Adjustment of biaxial strain in the (001) plane toward a set effective electron mass for ZrHfTiGeO8 (I-4)

The target was an effective electron mass of 2.54 mₑ for ZrHfTiGeO8 (I-4), within 0.01 mₑ, reached by varying the biaxial strain in the (001) plane. The calculations used PBEsol in VASP 6.6.1. Runs were possible only at 0, +0.8, +1.6 and +2.4 %.

The search started at 0 %, which gave 2.37 mₑ.

The search opened at an extreme setting. The value there was under the target, so the next run moved inward to +1.6 %, which yielded 2.47 mₑ.

The last two results, joined by a straight line, pointed to about +2.72 %. The nearest setting was +2.4 %, which gave 2.55 mₑ.

This was close enough to 2.54 mₑ to end the search. In total it took three runs.